Using PBEsol in SIESTA, we search 10 crystals that contain silicon for one with a band gap of 5.5 eV, allowing a deviation of 0.1 eV. Candidates are calculated one at a time. For the structure relaxation, PBE was used, which is not the method behind the values shown here.

The table below lists the mean atomic mass of each candidate, which is already known.

| candidate | mean atomic mass (u) |
|---|---|
| MnSi (zinc blende) | 41.51 |
| Zr3HfSi2N8 (Pm) | 44.31 |
| Ni3W2Si (P6_3/mmc) | 95.31 |
| MnSi (P6_3/mmc) | 41.51 |
| SiO2 (P6_222) | 20.03 |
| HfSi3O8 (Cmmm) | 32.56 |
| Si4GeSnN8 (Pm) | 29.70 |
| TiSiO4 (Cmmm) | 23.32 |
| CrMoSiGe (P2_1) | 62.17 |
| CrCo2Si (Heusler) | 49.49 |

For crystals that contain silicon, a higher mean atomic mass has mostly gone together with a smaller band gap in earlier results, and this helps us decide which candidate to try.

The search starts with Ni3W2Si, which gives 0.0 eV. That is too low. Moving to a lower mean atomic mass, we take Si4GeSnN8, whose mean atomic mass is 29.70 u. Its result is 2.7 eV. The value falls short of the target, so we go to a lower mean atomic mass. For SiO2 (mean atomic mass 20.03 u), the result is 5.5 eV. This crystal is the one we were looking for, so the search ends after three runs.